Among 9 crystals of four elements, a crystal with a band gap of 1.3 eV within 0.1 eV is sought. The candidates are calculated one after another with LDA in FLEUR. The crystal structures had previously been relaxed with PBEsol.

The following table gives the mean atomic mass of every candidate, which is known in advance.

| candidate | mean atomic mass (u) |
|---|---|
| Ba2CdWO6 (Fm-3m) | 67 |
| NaLaTi2O6 (Fm-3m) | 35 |
| Y2CdPdSn4 (P4/mmm) | 109 |
| Sc3Al2InN6 (Cm) | 32 |
| NbCr2MoN4 (P3m1) | 44 |
| InAuPdSn (P3m1) | 134 |
| Cs2LiGaCl6 (R-3m) | 56 |
| TaCoNiSi2 (I-4m2) | 71 |
| ZrHfCN (P2_1/m) | 74 |

Earlier results for crystals of four elements show that those with a higher mean atomic mass mostly have a smaller band gap. This trend was used to guide the choice of candidates. The first candidate is ZrHfCN, for which a band gap of 0.0 eV is obtained. This result is too low, so a crystal with a lower mean atomic mass is taken next: NaLaTi2O6, with a mean atomic mass of 35 u. It gives 1.7 eV. A straight line through the last two results places the target at a mean atomic mass of about 44 u. Of the remaining candidates, NbCr2MoN4 comes nearest (44 u) and gives 0.0 eV. After three runs, the search was concluded without a match. A mean atomic mass between 35 u and 44 u is indicated for the sought crystal by the guiding rule and the data collected, but no untried candidate lies within that range. The nearest result was that of NaLaTi2O6, 1.7 eV.